### The change in volume per atom of LiCl (rock salt) as a function of the pressure

Calculations with the chgnet package, using CHGNet 0.3.0, are employed to determine the pressure at which the change in volume per atom of LiCl (rock salt) equals -5.323 % to within 0.700 %. Calculations are, however, available only at 1.5, 3, 4.5 and 6 GPa, so the answer must be drawn from these settings alone.

A first calculation at 4.5 GPa produces -9.123 %.
The value falls short of the target. Since one run alone does not reveal the direction of change, a further calculation is performed at 6 GPa, yielding -12.172 %.
On a linear estimate, the target should be met at approximately 2.6 GPa. The closest setting on offer is 3 GPa, and there the result is -6.724 %.
The direction was correct and the distance insufficient. A run at 1.5 GPa, further along, gives -3.299 %.
Between the neighbouring settings 1.5 GPa and 3 GPa the result passes through the target of -5.323 %, but neither setting brings it within the tolerance. The nearest result is that of 3 GPa, namely -6.724 %. Interpolating linearly, the target would be reached at approximately 2.4 GPa.